Using PBEsol in VASP 6.6.1, we looked for the biaxial strain in its plane at which the film height of CdCl2 (single layer) equals 2.829 Å to within 0.007 Å. The settings open to us are -0.8, 0, +0.8 and +1.6 %, and no runs are possible in between.

At 0 %, the first calculation yields 2.876 Å. The value is too high, and one run cannot show which direction helps, so we add a run at +0.8 %, giving 2.843 Å.

The change was in the right direction but not large enough, so the next run at +1.6 % goes further and gives 2.810 Å. No available setting gives a result within the tolerance. The target, 2.829 Å, falls between what +0.8 % and +1.6 % produce, and these two are neighbours in the range. Of them, +0.8 % comes closest at 2.843 Å. Interpolating linearly between the two results puts the target at roughly +1.14 %.